Task: find the strain along [110] under uniaxial stress at which the mean nearest-neighbour distance of InP (zinc blende) reaches 2.573 Å, within 0.001 Å. Calculations with PBE in VASP answer this. Calculations can be set up at -3, -2, -1 and 0 % and at no other settings.

The search begins at 0 %, with a result of 2.580 Å. The value is too high. Since stretching a crystal usually moves its atoms apart, the next run uses −1 %, which gives 2.573 Å. The target is met within the tolerance, which ends the search.